Which biaxial strain in the (0001) plane brings the volume per atom of Al3In4As4P3 (R3m) to 25.57 Å³, within 0.04 Å³, can be answered with PET-OMat-S calculations in UPET, and that is what was done here. The calculations can only be done at -1, -0.5, 0, +0.5 and +1 %, not at values in between.

The search begins at +1 %, which gives 25.94 Å³. At this point the result is too high. We know that stretching a crystal usually gives it more volume, so the search moves to +0.5 %, and that run gives 25.75 Å³. Following a linear estimate based on the last two runs, the target lies near +0.03 %. The nearest available choice, 0 %, gives 25.56 Å³. That is within the tolerance of the target, so the search stops here.